Question: which of the 11 crystals of space group Pm-3m has a transverse speed of sound of 2.6 km/s, within 0.1 km/s? The transverse speed of sound is calculated with PBE in the unnamed plane-wave code, one candidate at a time.

Values of volume per atom from earlier calculations are as follows.

| candidate | volume per atom (Å³) |
|---|---|
| CaNi3C | 12.378 |
| LiNi3C | 10.585 |
| Ta4SiC3 | 12.656 |
| Ti3InN4 | 10.516 |
| V3InN4 | 10.088 |
| Al8Fe4Co3Ni | 11.723 |
| Lu3InS4 | 20.889 |
| Zn3CdO4 | 11.158 |
| HfTa3C4 | 11.491 |
| GaCd3C | 20.266 |
| La4Bi3Sb | 36.428 |

Among crystals of space group Pm-3m, a larger volume per atom has mostly gone with a lower transverse speed of sound in earlier results. The choice of candidate follows this trend. Starting with V3InN4, the transverse speed of sound comes out as 4.1 km/s. Too high. Next candidate, larger in volume per atom: GaCd3C (20.266 Å³), with 1.3 km/s. Linear estimate from the last two results: volume per atom about 15.540 Å³. Closest remaining candidate: Ta4SiC3, at 12.656 Å³. Result: 3.5 km/s. The search stops here with no crystal found for the target of 2.6 km/s. By the rule of the search and the results so far, the volume per atom must lie between 12.656 Å³ and 20.266 Å³, but every untried candidate lies outside this range. The closest result was that of Ta4SiC3, 3.5 km/s. Total: three runs.